# Finding the right electron affinity among films that contain chlorine

Goal: find which of 8 films that contain chlorine has an electron affinity of 2.29 eV, within 0.10 eV. We calculate the electron affinity one candidate at a time with HSE06 in Quantum ESPRESSO 7.5. Before these calculations, all structures had been relaxed with PBE. Each candidate's band gap is known from previous calculations and listed below.

```
candidate      crystal structure                               film  band gap (eV)
KNa2Cl3(110)                   –             8 Å, Na at the surface          4.597
Si3Cl(111)                     –  10 Å, H-capped, Cl at the surface          1.629
TiBrCl(100)               P4/nmm                              9.2 Å          2.649
Rb2KCl3(110)                   –             8 Å, Rb at the surface          5.224
KCl(110)                       –              8 Å, K at the surface          5.265
CsAg2Cl3(001)                  –            11 Å, Ag at the surface          2.582
LaCl3(0001)               P6_3/m                              8.8 Å          5.812
CsCl(001)                      –            11 Å, Cs at the surface          5.743
```

For films that contain chlorine, past results show band gap and electron affinity mostly moving in opposite directions: a larger band gap, a smaller electron affinity. That steers the search.

Rb2KCl3(110) goes first and gives 0.93 eV. Too low, so we chose TiBrCl(100), with a smaller band gap of 2.649 eV. It gives 2.46 eV. Since the value exceeds the target, the next candidate is KNa2Cl3(110), whose band gap is larger at 4.597 eV. Its result is 2.31 eV. So this crystal is the one the search was after. Done after three runs.